At which pressure does WMoO6 (Imma) reach a lattice parameter b of 7.453 Å, to within 0.002 Å? This is settled by PET-OMAD-S calculations run in UPET. Only 0, 1.5, 3 and 4.5 GPa are available as settings for the runs.

A first run is made at 0 GPa and gives 7.496 Å. Because pressure usually shortens the lattice parameters, a value that is too high means stepping toward 1.5 GPa. Result: 7.482 Å. From the last two runs, a linear estimate gives roughly 4.6 GPa. The closest setting that can be run is 4.5 GPa, and it yields 7.452 Å. This meets the tolerance. Search finished.